The aim is a lattice parameter a of 5.59 Å for Li2O (antifluorite), within 0.07 Å, by changing the share of O replaced by Se. Each setting was calculated with PBEsol, using VASP. Since the calculations can only be done at 0, 25, 75 and 100 %, the question really comes down to which of these settings gets closest.

At 100 %, the starting point, the result is 5.95 Å. Starting at an extreme setting has a useful consequence here: the value was too high, so every remaining candidate lies on the same side. The next run used 25 % and returned 4.98 Å. From the last two runs, a linear estimate gives about 72 %. Taking the nearest available setting, 75 %, the result is 5.63 Å. This is close enough to the target of 5.59 Å, and the search ends after three runs.